### Dependence of the volume per atom of TaMo3CN3 (P3m1) on the share of Mo replaced by W

The aim is to find the share of Mo replaced by W at which the volume per atom of TaMo3CN3 (P3m1) reaches 10.440 Å³, within 0.010 Å³. Calculations with PBE in VASP are used to answer this. Calculations are available only at the settings 0, 33.3, 66.7 and 100 %.

The first run, at 66.7 %, gives 10.504 Å³.

A second point is needed, as the value is too high but one run cannot show which way to go. At 33.3 %, the result is 10.465 Å³.

A linear estimate from the last two results places the target near 12 %. The closest setting that can be used is 0 %, and it yields 10.413 Å³.

No setting satisfies the tolerance in this case. The results for 0 % and 33.3 %, which are neighbours among the available settings, bracket the target of 10.440 Å³ without either coming close enough. The best of them is 33.3 %, with 10.465 Å³. On a straight line between the two results, the target corresponds to about 17 %.